**Locating the biaxial strain in the (001) plane that yields a desired density for Na3AlP2 (Ibam)**

At which biaxial strain in the (001) plane does the density of Na3AlP2 (Ibam) reach 2.168 g/cm³, within 0.008 g/cm³? We answer this with PET-OMat-S+D3(BJ) calculations in UPET. No setting other than -4.5, -3, -1.5 and 0 % can be sampled.

The search begins at 0 %, with a result of 2.070 g/cm³.

The value obtained so far is too low. It is known that stretching a crystal usually lowers its density, so the search moves to −1.5 % and obtains 2.108 g/cm³.

A linear estimate from the last two points places the target near −3.9 %. We run the closest setting, −4.5 %, and obtain 2.193 g/cm³.

Linear estimation from the two latest runs gives about −3.6 %. The nearest available setting is −3 %, which returns 2.151 g/cm³.

No available setting meets the tolerance. The target 2.168 g/cm³ falls between the results for −4.5 % and −3 %, of which −3 % comes closest at 2.151 g/cm³, and a straight line between them reaches the target near −3.6 %.